# A search of crystals of space group P-43m for a given minimum optical phonon frequency

Among 13 crystals of space group P-43m, one with a minimum optical phonon frequency of 80.61 cm⁻¹, within 10.00 cm⁻¹, is sought. Calculations use r2SCAN in VASP, one candidate per run. Earlier calculations give the volume per atom for each candidate:

| candidate | volume per atom (Å³) |
|---|---|
| Au4SO | 20.59 |
| Ga4AsP3 | 20.83 |
| Ge5Sn3 | 27.25 |
| B4PN3 | 7.34 |
| In4As3P | 27.77 |
| Ga4SbAs3 | 24.22 |
| Si3C5 | 9.16 |
| In4AsP3 | 26.39 |
| Ga4PN3 | 13.41 |
| Ga4As3P | 22.10 |
| Al4As3P | 22.23 |
| In4SbP3 | 27.93 |
| Si3As4 | 21.60 |

Earlier results for crystals of space group P-43m show that those with a larger volume per atom mostly have a lower minimum optical phonon frequency. This guides the choice of the next candidate. Starting with In4AsP3, the calculated minimum optical phonon frequency is 62.74 cm⁻¹. The value is too low. Ga4SbAs3, whose volume per atom is smaller at 24.22 Å³, gives 75.51 cm⁻¹. The target is met within the tolerance, and this crystal ends the search.